Which share of W replaced by Mo brings the volume per atom of WN (WC type) to 9.963 Å³, within 0.008 Å³? Calculations with PBEsol, done in the unnamed plane-wave code, settle this. Runs are possible only at 0, 25, 50, 75 and 100 %.

The search starts at 0 %. The result is 10.057 Å³. The value from the first run is too high. That run used an extreme setting, so only one direction is left. We take 50 % next. The result is 9.988 Å³. The last two runs define a straight line. It meets the target near 68 %. The closest setting is 75 %, which gives 9.947 Å³. Between 50 % and 75 % there is no further setting. The target 9.963 Å³ lies between their results. Neither is within the tolerance. We report 75 % as the closest, with 9.947 Å³. A straight line through the two results gives about 65 %.

Below is the full list of runs, in the order they were carried out.

```
share replaced (%)  volume per atom (Å³)
0                                 10.057
50                                 9.988
75                                 9.947
```